### Selection of a crystal from crystals of three elements by its net spin moment per atom

This section identifies a crystal among 9 crystals of three elements whose net spin moment per atom equals 1.65 μB within 0.06 μB. Each candidate is calculated in turn with optB88-vdW in SIESTA 5.4.2. Before computing these values, we optimize the structures with PBE. We list the density of states near the Fermi level of all candidates, taken from earlier calculations, in the table below.

| candidate | structure | DOS within 0.2 eV of the Fermi level (states/eV per atom) |
|---|---|---|
| HfVO4 | I-4m2 | 0.58 |
| MnCo2Pt | P4mm | 1.23 |
| MnFeNi2 | Pmmm | 0.89 |
| MnCo2Pd | P4mm | 1.26 |
| Sc2Al3Fe | R-3m | 0.91 |
| MnCo2Ni | P4mm | 1.44 |
| Al2FeB6 | R-3m | 0.16 |
| Mn2Ni2N | Cmmm | 0.74 |
| Al2CoRh | P4/mmm | 0.38 |

We select candidates using earlier results for crystals of three elements, in which a higher density of states near the Fermi level mostly accompanies a larger net spin moment per atom. For Al2CoRh, the first candidate, the calculation gives 0.04 μB. This is too low, so we turn to a crystal with a higher density of states near the Fermi level: MnCo2Pd, with a density of states near the Fermi level of 1.26 states/eV per atom, gives 1.71 μB. The value matches the target of 1.65 μB within the tolerance, so this crystal ends the search after two runs.